Tuning the pressure to reach a chosen volume per atom for MgZnHg2O4 (Pmmm)

We wanted to find the pressure at which the volume per atom of MgZnHg2O4 (Pmmm) came to 12.2 Å³, within 0.1 Å³, and answered this with r2SCAN calculations in VASP. Only 0, 4, 8 and 16 GPa were open to calculation, so the answer had to be chosen from among these values.

The search started with a run at 8 GPa, which gave 11.9 Å³. Given a value that was too low, and given that pressure lowers the volume per atom, the search moved to 4 GPa. The calculation returned 12.2 Å³. The value was within the tolerance of the target, which ended the search.